To find where the volume per atom of HfNbCo4Si4 (Cmmm) equals 13.301 Å³ within 0.010 Å³, we vary the biaxial strain in the (010) plane and calculate each setting with MACE-MPA-0 in MACE. We compute this quantity only at 0, +0.8, +1.6 and +2.4 %.

Starting at 0 %, we obtain a value of 13.007 Å³. The value so far is too low. Since stretching a crystal usually gives it more volume, the next run uses +1.6 %, which gives 13.203 Å³. The straight line through the two most recent points crosses the target at roughly +2.40 %. Running at +2.4 %, as close as the settings allow, gives 13.301 Å³. With this value inside the tolerance around the target of 13.301 Å³, the search concludes.

For reference, the table below gives each run in chronological order.

| strain (%) | volume per atom (Å³) |
|---|---|
| 0 | 13.007 |
| 1.6 | 13.203 |
| 2.4 | 13.301 |